To find the shear strain between [001] and [100] at which Al2Ni (I4/mmm) had a Fermi velocity of 7.713 ×10⁵ m/s, within 0.020 ×10⁵ m/s, a series of PBE calculations was run in GPAW 26.7.0. The calculations were restricted to the settings 0, +2.25, +4.5 and +6.75 %, and no other values were accessible.

The first run, at 0 %, gave 8.148 ×10⁵ m/s.

Since the first run was at the limit of the range and gave too high a value, every remaining candidate lay on one side of it. The following run used +2.25 % and returned 8.126 ×10⁵ m/s.

Continuing in the same direction as the last step, a run at +4.5 % gave 8.012 ×10⁵ m/s.

That step moved towards the target without reaching it, and a run further on, at +6.75 %, gave 7.722 ×10⁵ m/s.

This was within the tolerance, and the search ended there.